One of 13 crystals of two elements with a mean nearest-neighbour distance of 2.3572 Å, within a tolerance of 0.0400 Å, is sought. The candidates are calculated in turn with MACE-MPA-0, using MACE. The mean atomic mass of each candidate is already known and is listed in the table below.

<table>
<tr><th>candidate</th><th>mean atomic mass (u)</th></tr>
<tr><td>InAu (P-3m1)</td><td>155.89</td></tr>
<tr><td>CaGa4 (C2/m)</td><td>63.79</td></tr>
<tr><td>Co2Si5 (P4/mmm)</td><td>36.90</td></tr>
<tr><td>MgPb (Pmma)</td><td>115.75</td></tr>
<tr><td>InAs (P4/mmm)</td><td>94.87</td></tr>
<tr><td>TaO2 (P4_2/mnm)</td><td>70.98</td></tr>
<tr><td>BN (WC type)</td><td>12.41</td></tr>
<tr><td>AlRu (CsCl type)</td><td>64.03</td></tr>
<tr><td>PtMo (Pmma)</td><td>145.52</td></tr>
<tr><td>NbV (P4/nmm)</td><td>71.92</td></tr>
<tr><td>Rh2Ru (Immm)</td><td>102.30</td></tr>
<tr><td>AuPt (P4/mmm)</td><td>196.03</td></tr>
<tr><td>HgO (wurtzite)</td><td>108.29</td></tr>
</table>

The choice is guided by a trend seen in earlier results for crystals of two elements: among them, a higher mean atomic mass mostly goes with a larger mean nearest-neighbour distance.

As the first candidate, MgPb is taken. Its mean nearest-neighbour distance comes out as 3.2414 Å. To lower the result, a crystal with a lower mean atomic mass is required, and BN, with 12.41 u, is selected. It gives 1.7955 Å. If the last two results are joined by a straight line, the target corresponds to a mean atomic mass of about 52.56 u. Among the remaining crystals, CaGa4, at 63.79 u, lies nearest. It yields 2.6905 Å. A straight line through the last two results places the target at a mean atomic mass of about 44.66 u. Of the candidates left, Co2Si5 comes nearest, with 36.90 u, and it gives 2.3523 Å. The result lies within the tolerance of the target, so this is the crystal that was looked for, and the search is concluded after four runs.